Which pressure puts the volume per atom of CdPb4Te5 (C2/m) at 30.44 Å³, within 0.10 Å³? Calculations with r2SCAN in VASP 6.6.1 settle it. Runs are only available at 0, 1.5, 3, 4.5 and 6 GPa.

Starting at 0 GPa: 33.48 Å³. So far the result is too high. Because pressure lowers the volume per atom, the setting moves to 3 GPa, which gives 31.53 Å³. A straight line through the last two runs reaches the target at about 4.7 GPa. The nearest available setting is 4.5 GPa, which gives 30.76 Å³. That moved the right way but too little. At 6 GPa I get 30.07 Å³. So the search ends without a match. Between neighbouring settings 4.5 GPa and 6 GPa the result passes 30.44 Å³, but neither is close enough. Best is 4.5 GPa, giving 30.76 Å³. Interpolating linearly, 30.44 Å³ would be reached at about 5.2 GPa.